# Choosing the biaxial strain in the (001) plane at which W3MoO12 (P4) attains a required minimum direct gap

For W3MoO12 (P4), which biaxial strain in the (001) plane gives a minimum direct gap of 2.56 eV, within 0.03 eV? We answer this with calculations in GPAW, using HSE06@PBE. All structures had first been relaxed with PBE, and the calculations were then done on them. Only the settings -3, -2, -1 and 0 % are available for calculation.

The search starts at 0 %. The result there is 2.05 eV. With the first run already at an end of the range and its value too low, there was just one direction left to go. Moving that way to -1 % gave 2.35 eV. Drawing a straight line through the last two results, we expect the target at about -1.7 %. The nearest setting we can use is -2 %. It gives 2.57 eV. The result falls within the tolerance, so no further runs are needed. In all, three runs were made.